The target is a band gap of 0.29 eV for BiSbTeSe2 (R3m), with a tolerance of 0.01 eV. The setting varied is biaxial strain in the (0001) plane, and each point is calculated with LDA (VWN) in FLEUR MaX-R8.1. Before these calculations, the structures were relaxed with PBE+D3(BJ). The accessible settings are limited to -1.2, 0, +1.2 and +2.4 %.

Starting from 0 % gives 0.27 eV. The value is below the target. To see the direction of change, the next run is at +2.4 %, which gives 0.21 eV.

The last two runs, joined by a straight line, point to about -0.8 %. At -1.2 %, the nearest setting available, the result is 0.30 eV. With the result this close to 0.29 eV, within the tolerance, no further runs are needed. The search took three runs.